The task is to find the biaxial strain in the (10-10) plane at which Li8SnO6 (R-3) has an in-plane stress of 2.853 GPa, within 0.300 GPa. The runs use PET-OMat-S in UPET 0.3.1. The calculations can be done at -2, -1, +1 and +2 % and at no other setting.

First run: +2 %, giving 3.605 GPa. Because more stretching needs more tensile stress and the current value is too high, the next setting to try is +1 %. This yields 1.881 GPa. The search ends without a match. The target 2.853 GPa falls between the results for +1 % and +2 %, two neighbouring settings. Neither lies within the tolerance. +2 % comes closest, at 3.605 GPa. Linear interpolation puts the target near +1.6 %.